The maximum zone-centre phonon frequency without LO shift of SiC (wurtzite) as a function of the strain along [0001] under uniaxial stress

To find out at which strain along [0001] under uniaxial stress the maximum zone-centre phonon frequency without LO shift of SiC (wurtzite) equals 848.00 cm⁻¹ to within 1.00 cm⁻¹, a series of WC calculations was run in GPAW. Only the settings -1.5, -1, -0.5 and 0 % were available for the runs.

Starting at 0 %, the calculation returns 823.86 cm⁻¹. A value below the target was obtained in the first run, which used a setting at one end of the range. The search is therefore continued on the one remaining side, with -0.5 %. The result is 831.75 cm⁻¹. From a linear estimate based on the last two runs, the target should be reached at about -1.53 %. Running at the nearest available setting, -1.5 %, gives 847.35 cm⁻¹. As this falls within the allowed deviation from 848.00 cm⁻¹, the search stopped here, having taken three runs in total.